On the strain along [100] under uniaxial stress needed for a given density in HfSiC2 (P-4m2)

Which strain along [100] under uniaxial stress gives HfSiC2 (P-4m2) a density of 7.277 g/cm³, within 0.006 g/cm³, is determined here by calculations with PBE in GPAW 26.7.0. Runs could be performed at -3, -2, -1 and 0 % and at no other settings.

A first calculation at 0 % gives 7.193 g/cm³. The value so far was too low. Since stretching a crystal usually lowers its density, the next run moved to -2 %, which gave 7.275 g/cm³. The result falls within the tolerance, which concluded the search.